## Setting the density of MoC (WC type) by varying the strain along [0001] under uniaxial stress

We search for the strain along [0001] under uniaxial stress that sets the density of MoC (WC type) to 8.548 g/cm³ within 0.005 g/cm³. Each run uses PBE in VASP. Calculations are available only at -1, -0.5, 0, +0.5 and +1 %.

The initial setting is 0 %. It yields 8.605 g/cm³. The current result is too high. It is known that stretching a crystal usually lowers its density. This points to +0.5 %, which yields 8.578 g/cm³. A straight line through the last two runs reaches the target near +1.06 %. The nearest available setting is +1 %. It gives 8.551 g/cm³. The target is met at +1 %, with 8.551 g/cm³. The search used three runs in total.